Among 12 crystals that contain titanium, a crystal with a longitudinal speed of sound of 9.005 km/s, to within 0.200 km/s, was sought. Candidates were calculated one after another with SevenNet-l3i5+D3(BJ), using SevenNet 0.13.0. For each candidate, the mean nearest-neighbour distance obtained in earlier calculations is listed in the table that follows.

```
candidate       structure  mean nearest-neighbour distance (Å)
ZrHfTiSnO8           C222                                 2.02
Ca2TiSiO6          P4/mmm                                 1.97
MgHfTiO5             C2/m                                 1.95
Y4Hf3TiO14           R-3m                                 2.08
HfTiPb2O6            P4mm                                 2.06
TiSnPb2O6          P4/mmm                                 2.14
Ti2SiGeO8           I-4m2                                 1.74
Ti2N2O             Cmc2_1                                 1.86
Ti2SN2             Cmc2_1                                 1.97
HfTiSe4                Pc                                 2.57
Mg3Ti2ZnSi2O12         P1                                 1.78
Sr2ZrTiO6            Amm2                                 2.08
```

Among crystals that contain titanium, a larger mean nearest-neighbour distance had been found mostly to go with a lower longitudinal speed of sound in earlier results. The search made use of this trend.

1. For Mg3Ti2ZnSi2O12, the first candidate, the calculated longitudinal speed of sound was 6.823 km/s.
2. To raise the result, a candidate with a smaller mean nearest-neighbour distance was selected, namely Ti2SiGeO8 (1.74 Å). It gave 8.981 km/s.

The crystal was therefore the one sought, and the search concluded.